Finding a chosen substitution energy among point defects in crystals that contain yttrium

The target is a substitution energy of 5.469 eV, within 0.100 eV. There are 12 point defects in crystals that contain yttrium to choose from. Candidates are calculated one by one, using PBE in the unnamed plane-wave code.

The table below shows the distance to the site's neighbours for each candidate. These values come from earlier calculations.

| candidate | crystal structure | defect | mean distance to neighbours (Å) |
|---|---|---|---|
| Y2Ga8Cu | P4/mmm | Ge-doped, cell of 33 atoms | 3.0530 |
| Y3ScCu4 | Im-3m | Sr-doped, cell of 32 atoms | 3.2163 |
| Y2O3 | P-3m1 | La-doped, cell of 45 atoms | 2.4874 |
| Y3Ti3Al2C2 | P4mm | In-doped, cell of 30 atoms | 3.1953 |
| EuY2Se4 | I-42d | Ca-doped, cell of 28 atoms | 3.1010 |
| Y2Si2O7 | C2/m | Ti-doped, cell of 44 atoms | 2.1136 |
| Y2Ge2O7 | Fd-3m | Bi-doped, cell of 44 atoms | 2.1987 |
| Y2ScAlN4 | R-3m | O-doped, cell of 32 atoms | 2.3564 |
| YPtSb | half-Heusler | Sc-doped, cell of 24 atoms | 2.7598 |
| YAlInN3 | P3m1 | Zn-doped, cell of 54 atoms | 2.3044 |
| YAl2 | cubic Laves | Lu-doped, cell of 24 atoms | 3.2862 |
| YScSi2O7 | C2 | Ga-doped, cell of 33 atoms | 1.8406 |

Earlier results cover point defects in crystals that contain yttrium. In them, the substitution energy is mostly lower where the distance to the site's neighbours is larger. This helps decide which candidate to try.

First comes Bi-doped Y2Ge2O7. Its result is 3.528 eV.

The value is too low. The next crystal, Ga-doped YScSi2O7, has a smaller distance to the site's neighbours: 1.8406 Å. It gives 5.518 eV.

That is close enough to 5.469 eV. So this crystal is the answer. It took two runs.